### Matching a wanted formation energy within crystals that contain hafnium

The goal is a formation energy of -1.50 eV/atom, within 0.07 eV/atom, found among 12 crystals that contain hafnium. The formation energy of each candidate is calculated in turn with optB88-vdW in SIESTA.

The candidates and their known mean atomic mass are as follows.

```
candidate   structure  mean atomic mass (u)
HfSnS4           P2/m                  70.9
HfVSi2           Pmmm                  71.4
HfTa2WO8          P-1                  71.0
HfGeO4           P2/c                  52.5
HfW3O8           C2/m                  71.5
Hf3Nb3C2N4         Cm                  74.5
Hf2TeS3          P3m1                  96.8
ZrHfGe2O8         I-4                  45.2
Zr2Hf2PC3        R-3m                  75.8
HfTi3AlN3       P-6m2                  48.9
Hf3AsPS3          P-6                  92.2
Ba3Hf2TiO9      P-3m1                  64.1
```

We can use a trend seen before in crystals that contain hafnium: a higher mean atomic mass mostly comes with a higher formation energy. It points to the next candidate.

Candidate one is HfW3O8, which gives -2.49 eV/atom.

The last result sits below the target. Next comes Hf3AsPS3, with its higher mean atomic mass of 92.2 u, and it gives -1.29 eV/atom.

Since the result is too high, we turn to Zr2Hf2PC3, which has a lower mean atomic mass (75.8 u). It gives -1.14 eV/atom.

The result for Zr2Hf2PC3 moved away from the target, against the rule of thumb. So the mean atomic mass is not all that counts. Since the result is too high, we turn to Hf3Nb3C2N4, which has a lower mean atomic mass (74.5 u). It gives -1.53 eV/atom.

That matches -1.50 eV/atom within the tolerance, so this is our crystal.